**Finding a crystal with a given maximum zone-centre phonon frequency without LO shift among crystals of space group P3m1**

Using PET-MAD-S 1.6 in UPET 0.3.1, I calculate the maximum zone-centre phonon frequency without LO shift of 16 crystals of space group P3m1 one at a time until one reaches 802.1 cm⁻¹ within 20.0 cm⁻¹.

The mean nearest-neighbour distance of each candidate is known from earlier calculations and is listed below.

```
candidate    mean nearest-neighbour distance (Å)
RuWN2                                       2.05
Al2GaInN4                                   1.93
Mg2Cd2HgSe5                                 2.62
MgZn6HgS8                                   2.36
MgZrN2                                      2.08
AlGa2InSb4                                  2.68
In6AsP5                                     2.56
Al3Ga3AsP5                                  2.38
Cu6SeS5                                     2.23
Si4Ge5Sn3                                   2.48
Cd4Te2SeS                                   2.68
Hg2PCl                                      2.54
Al4In2As5N                                  2.35
GeSnC4                                      1.81
HfW2MoN4                                    2.19
Ge7SnPb4                                    2.63
```

For crystals of space group P3m1, earlier results link a larger mean nearest-neighbour distance to a lower value of maximum zone-centre phonon frequency without LO shift in most cases. I pick candidates with this in mind.

My first run is for Cu6SeS5, and the result is 435.2 cm⁻¹. Too low, so I move to a smaller mean nearest-neighbour distance and pick GeSnC4 (1.81 Å). The result is 1176.4 cm⁻¹. A straight line through the last two results puts the target at a mean nearest-neighbour distance of about 2.02 Å. Of the candidates left, RuWN2 comes nearest, with 2.05 Å, and it gives 669.9 cm⁻¹. Linear estimate from the last two runs: a mean nearest-neighbour distance of about 1.99 Å. Of those left, Al2GaInN4 (1.93 Å) is nearest and gives 791.0 cm⁻¹. The result lies within the tolerance, so this crystal is the one sought.